Hunting for a particular Debye temperature among crystals of space group R3

Calculations with SevenNet-l3i5 in SevenNet, made one candidate at a time, are used to find which of 12 crystals of space group R3 reaches a Debye temperature of 131 K, within 20 K.

The candidates and their known values of mean atomic mass are these:

```
candidate,mean atomic mass (u)
Zn3TeO6,41.97
GeSb2O6,45.79
LuSc2AlO6,38.79
ScAlGaInO6,35.25
LuAl3O6,35.19
TiFe2BiO6,46.45
Ir8Si7Ge,112.94
YAlO3,32.78
TiAlBi2O6,58.88
LiTa2AuO6,66.18
AlBi3O6,74.99
Hg6Se5S,135.87
```

Among crystals of space group R3, a higher mean atomic mass has usually gone together with a lower Debye temperature. That pattern steers the search.

1. The search opens with TiAlBi2O6, and the result is 328 K.
2. To bring the value down, the next choice has a higher mean atomic mass: Ir8Si7Ge, at 112.94 u, giving 227 K.
3. Too high, so we turn to a higher mean atomic mass, choosing Hg6Se5S (135.87 u), which gives 135 K.

That settles it: this is the crystal that meets the target of 131 K.